Which of 12 crystals of space group P3m1 has a bulk modulus of 45.8 GPa, within 6.0 GPa? The bulk modulus is calculated with PET-OMAD-S in UPET, one candidate at a time. Known mean nearest-neighbour distance of the candidates, from earlier calculations, is listed below.

\begin{tabular}{lr}
\hline
candidate & mean nearest-neighbour distance (Å) \\
\hline
AlIn3Sb4 & 2.7595 \\
Ta2NbMoC2 & 2.1541 \\
Ga2BSbAs2 & 2.2917 \\
InAuPdSb & 2.7398 \\
AlGa7Sb8 & 2.6449 \\
Ga2InAs2N & 2.2577 \\
YSc2In3N6 & 2.2955 \\
Zn3HgSeS3 & 2.3639 \\
ScIn2N3 & 2.1227 \\
KAu3IN & 2.3890 \\
MgCdTe2 & 2.7954 \\
Ga5InP6 & 2.3740 \\
\hline
\end{tabular}

The choice is guided by earlier results for crystals of space group P3m1: where the mean nearest-neighbour distance is larger, the bulk modulus is mostly lower. MgCdTe2 is run first and yields 37.3 GPa. Below the target. A smaller mean nearest-neighbour distance is tried with InAuPdSb (2.7398 Å), which gives 98.3 GPa. The last two results, on a straight line, call for a mean nearest-neighbour distance near 2.7877 Å. AlIn3Sb4 comes closest with 2.7595 Å and gives 43.1 GPa. This crystal is the one looked for, found after three runs.